We search for the share of Si replaced by Sn at which the mean nearest-neighbour distance of SiO2 (P6_322) reaches 1.6210 Å within 0.0100 Å, using SevenNet-0 calculations in SevenNet 0.13.0. The available settings are limited to 0, 25, 50, 75 and 100 %.

A first run at 50 % gives a value of 1.6796 Å. This is too high, and a single run does not show which way to go, so we add a run at 100 %. It gives 1.9490 Å.

The change goes the wrong way, so the next run uses 0 %, on the other side, and gives 1.6196 Å. This value is within the tolerance, which ends the search.